## Which strain along [0001] under uniaxial stress gives In2Ni3S2 (R-3m) the desired density

Target: a density of 6.85 g/cm³ for In2Ni3S2 (R-3m), within 0.01 g/cm³. Setting: strain along [0001] under uniaxial stress. Method: PET-MAD-S 1.6 in UPET. Calculations are available only at -1.5, 0, +1.5 and +3 %.

We start at 0 %. This gives 6.90 g/cm³. Because stretching a crystal usually lowers its density, a result that is too high points to +3 %. That setting gives 6.79 g/cm³. A linear estimate from the last two runs gives about +1.4 %. We run at +1.5 %, the closest setting, and obtain 6.85 g/cm³. It matches the target of 6.85 g/cm³ within the tolerance. No further runs are needed.